Goal: find the strain along [001] under uniaxial stress that brings the Fermi velocity of TiNbN2 (P4/mmm) to 8.434 ×10⁵ m/s, give or take 0.005 ×10⁵ m/s. Method: LDA, code: VASP. The setup allows runs at -0.5, 0, +0.5 and +1 % and at nothing in between.

The first run, at 0 %, gives 8.507 ×10⁵ m/s. That is too high, and a single run does not tell us which way to go, so we make a second run at +1 %. It gives 8.432 ×10⁵ m/s. That meets the target of 8.434 ×10⁵ m/s within the tolerance, so no further runs are needed.